The aim is to find the share of Fe replaced by Mg at which FeO (rock salt) has a volume per atom of 10.21 Å³ (tolerance 0.03 Å³). Calculations were run with SevenNet-l3i5 in SevenNet. The available settings are limited to 0, 25, 50, 75 and 100 %.

The search begins at 75 %, which yields 9.83 Å³. As the result falls short of the target and one run cannot indicate the way to go, a further calculation is done at 50 %, with a result of 9.86 Å³. That moved towards the target without reaching it. Going further, to 25 %, yields 10.06 Å³. Drawing a straight line through the last two results puts the target near 6 %. At 0 %, the nearest setting available, the value is 10.23 Å³. As this is close enough to the target of 10.21 Å³, no further runs were needed.